## Finding the share of As replaced by P that gives AlAs (zinc blende) a set mean nearest-neighbour distance

Find, with PBEsol+D3 in SIESTA, the share of As replaced by P that gives AlAs (zinc blende) a mean nearest-neighbour distance of 2.402 Å within 0.005 Å. Runs are possible only at 0, 25, 50, 75 and 100 %.

Start at 25 %, which gives 2.416 Å.

Too high, but which way to go is not yet known. At 0 %: 2.462 Å.

Wrong direction, so the next run goes to the other side, at 50 %: 2.400 Å.

This matches 2.402 Å within the tolerance. The search ends after three runs.

Interpolated, the value 2.402 Å itself lies at about 46.9 %.

Each run described so far appears below, first to last.

```
share replaced (%)  mean nearest-neighbour distance (Å)
25                                                2.416
0                                                 2.462
50                                                2.400
```